### Adjusting the pressure to set the density of Ni3Si (Cu3Au type)

Calculations at the CHGNet 0.3.0 level in the chgnet package were used to locate the pressure at which Ni3Si (Cu3Au type) attains a density of 8.094 g/cm³, to within 0.020 g/cm³. Runs can be carried out only at 0, 2.5, 5 and 10 GPa, with no intermediate settings.

We began at 2.5 GPa, which yields 8.022 g/cm³. It is known that pressure raises the density. As the value reached so far is too low, the search moves to the side this points to, where 5 GPa gives 8.108 g/cm³. This value is within the tolerance, so the search ends after two runs.